For Mg3Al2O6 (R3m) I look for the pressure that brings the band gap to 3.818 eV, give or take 0.020 eV, using PBE+D3 in SIESTA 5.4.2. My calculations are restricted to 0, 4, 8 and 12 GPa, so the answer has to come from those runs.

I start at 0 GPa, which gives 3.507 eV. With the first run at an end of the range and its value too low, only settings on one side remain. I tried 4 GPa and got 3.673 eV. Taking the last two points as a straight line puts the target at roughly 7.5 GPa, so I go to 8 GPa, the nearest setting. It gives 3.830 eV. The result matches the target of 3.818 eV closely enough, so I end the search.